# Tuning the density of SrHfFe2O6 (R3) by biaxial strain in the (0001) plane

To pin down the biaxial strain in the (0001) plane at which SrHfFe2O6 (R3) had a density of 6.532 g/cm³, within 0.010 g/cm³, a series of r2SCAN runs was made in VASP. Only a fixed set of settings was available for the simulations: 0, +1, +2 and +3 %.

The initial run was made at 0 % and gave 6.692 g/cm³. With the current value too high, the search drew on a basic fact: stretching a crystal usually lowers its density. Following it, the next run was made at +1 % and gave 6.615 g/cm³. According to a linear estimate from the last two points, the target lay at about +2.1 %. The run at +2 %, the nearest setting, gave 6.537 g/cm³. That was close enough to 6.532 g/cm³, and the search ended after three runs.